This section determines which biaxial strain in its plane brings the ionisation energy of Sb2Te2Se (single layer) to 5.457 eV within 0.020 eV, using HSE06 in VASP 6.6.1. Structural relaxation preceded these calculations and was performed with PBE. Calculations are available only at 0, +1.2, +2.4 and +4.8 %.

The search starts at 0 %, where the result is 5.300 eV. A value that is too low at the extreme setting of the range leaves only one direction open. The search continued with +2.4 % and obtained 5.519 eV. From a linear estimate through the last two points, the target lies at about +1.7 %. The next run therefore uses +1.2 % and gives 5.444 eV. The result is close enough to 5.457 eV to lie within the tolerance, so the search stops here.

The following table summarises every run discussed above, listed in the order of execution.

```
strain (%)	ionisation energy (eV)
0	5.300
2.4	5.519
1.2	5.444
```